**Steering the density of CuBr (zinc blende) with the biaxial strain in the (111) plane**

Which biaxial strain in the (111) plane puts the density of CuBr (zinc blende) at 5.171 g/cm³, allowing 0.007 g/cm³ either way? Runs with r2SCAN in VASP 6.6.1 provide the answer. Runs were possible at a fixed set of values, namely -1, 0, +1 and +2 %.

At 0 %, the first calculation yields 5.264 g/cm³.

The result is too high. Basic physics says that stretching a crystal usually lowers its density. This makes +2 % the sensible next setting. It returns 5.167 g/cm³. That counts as a match for 5.171 g/cm³. The search stops after two runs.